The aim is to find which of 13 crystals that contain iron has a net spin moment per atom of 0.9 μB within 0.1 μB. Calculations with PBEsol in GPAW treat the candidates one after the other. The table below gives the density of states near the Fermi level of every candidate from earlier calculations.

```
candidate           DOS within 0.2 eV of the Fermi level (states/eV per atom)
Fe2NCl (C2)                                                              0.81
Fe2Co3Ni3 (Fmmm)                                                         0.84
Fe3Ge (Cu3Au type)                                                       0.75
FeSnH2 (Cmmm)                                                            0.67
FeCo2Pt (Pmm2)                                                           0.90
FeCu2GeS4 (I-42m)                                                        0.32
FeCuTeSe (R3m)                                                           0.73
Ti3Fe5 (Im-3m)                                                           0.67
Fe4CoPd (Pm)                                                             0.85
Sr2FeWO6 (Fm-3m)                                                         0.19
Hf2FePt3 (R-3m)                                                          0.89
CrFeAs2 (P-3m1)                                                          0.61
BaFe2SnO6 (R32)                                                          0.43
```

In earlier results for crystals that contain iron, crystals with a higher density of states near the Fermi level mostly show a larger net spin moment per atom. The search relies on this trend. FeSnH2 comes first, with a calculated net spin moment per atom of 0.5 μB. The value falls short of the target. We therefore choose Fe2NCl, whose density of states near the Fermi level is higher at 0.81 states/eV per atom, and obtain 0.8 μB. The crystal thus meets the target of 0.9 μB, and no further candidate is needed.